To find which of 12 crystals that contain gallium has a minimum direct gap of 1.739 eV within 0.090 eV, we run PBE calculations in SIESTA 5.4.2, one candidate at a time. The formation energy of every candidate is already known from earlier calculations. The table below collects these values.

```
candidate   structure  formation energy (eV/atom)
Al3GaSb3As         Cm                      -0.234
ScGaIn2O6          R3                      -2.069
Al2Ga3InN6         Cm                      -0.769
YSc3GaN5          R3m                      -1.652
GaAlN2          P-4m2                      -1.052
Al2GaSb2As       Imm2                      -0.247
Sc4Al2GaN7       I4mm                      -1.572
ScGaCu2O4       P-3m1                      -1.835
Al2GaAs2P        Imm2                      -0.486
Ga4Te3S          Cmmm                      -0.311
Al2GaP3            Cm                      -0.556
Ga4SbP3            Cm                      -0.312
```

Looking at earlier results for crystals that contain gallium, a higher formation energy usually comes with a smaller minimum direct gap. The search makes use of this.

1. Our first calculation, for GaAlN2, yields 2.705 eV.
2. That is too high, so we turn to a crystal with a higher formation energy: Ga4Te3S, whose formation energy is -0.311 eV/atom. It gives 0.177 eV.
3. The last two results, joined by a straight line, suggest a formation energy of about -0.769 eV/atom. The closest remaining match is Al2Ga3InN6, with -0.769 eV/atom, giving 1.718 eV.

It therefore matches the target of 1.739 eV, and the search is complete.